The density of states near the Fermi level of crystals that contain titanium and the choice of a suitable crystal

Using PBEsol in GPAW, the density of states near the Fermi level is calculated for one candidate after another, in order to find which of 13 crystals that contain titanium reaches 0.231 states/eV per atom within 0.020 states/eV per atom.

The values of mean nearest-neighbour distance from earlier calculations are collected in the following table.

\begin{tabular}{lrr}
\hline
candidate & structure & mean nearest-neighbour distance (Å) \\
\hline
HfTiCu3 & P4mm & 2.60 \\
Ti2AlMo & Heusler & 2.72 \\
Ti2Ta2Cu5Ag & P4mm & 2.62 \\
La2TiFeO6 & P4/mmm & 2.06 \\
TiV2C & Cmcm & 2.21 \\
TiAl2W3C2 & P3m1 & 2.27 \\
La2TiRuO6 & P4/mmm & 2.09 \\
TiAs & P6\_3/mmc & 2.54 \\
Ti2W3CN4 & P3m1 & 2.14 \\
TiAlAgRu & I-4m2 & 2.64 \\
TiNbSn2O6 & I4mm & 2.00 \\
ZrTiSe4 & I-4m2 & 2.56 \\
Ti2NbVSi4 & Pmmm & 2.55 \\
\hline
\end{tabular}

Since earlier results for crystals that contain titanium show that a larger mean nearest-neighbour distance mostly accompanies a higher density of states near the Fermi level, this relation serves as a guide in choosing among the candidates.

The first candidate is TiAlAgRu, whose density of states near the Fermi level comes out as 0.660 states/eV per atom. As the value exceeds the target, the next candidate should have a smaller mean nearest-neighbour distance. This is TiNbSn2O6, at 2.00 Å, which gives 0.235 states/eV per atom. This crystal therefore satisfies the condition, and the search ends after two runs.